We look for the biaxial strain in the (001) plane at which the density of SiGe2SnO8 (Pm) reaches 5.893 g/cm³, within 0.006 g/cm³, using PET-OMat-S+D3(BJ) in UPET. Any run has to use one of -1, -0.5, 0, +0.5 and +1 %.

At 0 %, the first result is 5.918 g/cm³. The value so far is too high. Since stretching a crystal usually lowers its density, the next run uses +1 %, which gives 5.862 g/cm³. A straight line through the last two runs reaches the target at about +0.45 %. The nearest available setting is +0.5 %, which gives 5.889 g/cm³. Since this falls within the tolerance, no further run is needed.